Search over strain along [001] under uniaxial stress for a target band gap of HfO2 (P4_2/nmc)

The question is which strain along [001] under uniaxial stress brings the band gap of HfO2 (P4_2/nmc) to 4.332 eV within 0.010 eV. It is answered by runs with PBEsol in SIESTA 5.4.2. Runs are possible only at -2, -1, 0, +1 and +2 %.

The first run, at 0 %, gives 4.550 eV. This is too high. One run does not show which way to go, so a second run follows at -2 %. It gives 4.338 eV. This matches the target of 4.332 eV within the tolerance. The search stops here.